At which strain along [110] under uniaxial stress does the mean nearest-neighbour distance of TiO2 (I4_1/amd) reach 1.9228 Å, within 0.0008 Å? This is determined by calculations with PBEsol in VASP. No settings other than -2, -1, 0, +1 and +2 % were considered in the calculations.

The value obtained in the first run, at 0 %, is 1.9299 Å. The next run used −2 %, which gave 1.9225 Å. This setting was chosen on the side indicated by physics, since stretching a crystal usually moves its atoms apart and the preceding value was too high. The deviation from the target is within the tolerance. The search was therefore closed.